# Finding the strain along [1-100] under uniaxial stress that gives Si4SnC5 (P3m1) the wanted density

At which strain along [1-100] under uniaxial stress does the density of Si4SnC5 (P3m1) reach 4.262 g/cm³, within 0.004 g/cm³? We answer this with calculations using PET-MAD-S 1.6 in UPET 0.3.1. For this question, the runs are limited to -3, -2, -1 and 0 %. Other settings cannot be computed here.

At 0 %, the first calculation gives 4.209 g/cm³. The value so far is too low. Since stretching a crystal usually lowers its density, the next run uses -1 %, and it gives 4.236 g/cm³. With a straight line through the two latest results, we expect the target near -2.0 %. The nearest setting we have is -2 %, and there we get 4.264 g/cm³. That is close enough to the target of 4.262 g/cm³, so the search stops here after three runs.